Locating a target minimum direct gap among crystals of space group P3m1

The aim was to find which of 13 crystals of space group P3m1 has a minimum direct gap of 2.0 eV to within 0.2 eV. Candidates were calculated one after another with CP2K 2026.2 at the LDA level. Earlier calculations provide the formation energy for every candidate. These values are given below.

```
candidate  formation energy (eV/atom)
Al2InBN4                        -0.95
ScGaN2                          -1.39
ZnPbSe2                         -0.42
LaScO3                          -3.63
ZnCd3S4                         -0.71
ZrSi3O8                         -3.01
AlGaB2N4                        -1.07
LaYS3                           -2.23
AlIn2Sb3                        -0.13
Cd6Te5Se                        -0.39
CaMg2BiAs                       -0.77
SbTeI                           -0.42
AlGaInAs3                       -0.32
```

The choice of the next candidate was based on earlier results for crystals of space group P3m1, according to which a higher formation energy is mostly accompanied by a smaller minimum direct gap.

Initially, LaScO3 was calculated, and its minimum direct gap was found to be 3.8 eV. As the value was too high, LaYS3 was taken next because of its higher formation energy of -2.23 eV/atom. A value of 1.9 eV was obtained. This crystal is therefore the one that was sought, and the search was ended.